Which of 11 crystals of four elements has a minimum direct gap of 3.9 eV, within 0.1 eV? Candidates are calculated one at a time with PBEsol in Quantum ESPRESSO 7.5. The table gives the known mean atomic mass for every candidate.

```
candidate           mean atomic mass (u)
YAl2InO6 (Cm)                      35.37
LiCr4BiO8 (I-4m2)                  39.42
Mg2ZrTiO6 (R3)                     28.37
Mg3Zn4Se4S3 (Imm2)                 53.32
GaInHgSe4 (Aem2)                  100.15
KLi4NbO5 (P-1)                     21.80
Zr2SiGeO8 (P3m1)                   34.26
Sc2AlInN4 (P2/m)                   35.97
AlGaAg6F12 (R-3m)                  48.60
LiLaW2S8 (I-4)                     64.17
Na2TaNO6 (R32)                     33.69
```

Earlier results are available for crystals of four elements. They show that the minimum direct gap mostly falls as the mean atomic mass rises, so a higher mean atomic mass points to a smaller minimum direct gap. This guides the selection.

The search starts with Sc2AlInN4, which gives 1.5 eV. The result is below the target. A lower mean atomic mass is chosen next: Mg2ZrTiO6, with 28.37 u, which gives 3.9 eV. The crystal therefore meets the target. No further candidates were examined.